The aim is to find the strain along [11-20] under uniaxial stress at which the minimum direct gap of GaP (wurtzite) reaches 1.72 eV, within 0.01 eV. This is determined by calculations with G0W0@PBEsol in VASP 6.6.1. The crystal structures had been relaxed beforehand with PBE. Runs can be performed at -1.2, 0, +1.2 and +2.4 %, and at no other setting.

At −1.2 %, the first run yields 2.01 eV. The first run used the extreme setting at one end of the available range, and its value was already too high. Only settings on one side of it could therefore bring the value down, and the next run used +1.2 %, which gave 1.86 eV. A straight line through the last two runs reaches the target at about +3.4 %. The nearest available setting is +2.4 %, which gives 1.72 eV. The result agrees with the target of 1.72 eV within the tolerance, so no further runs were made.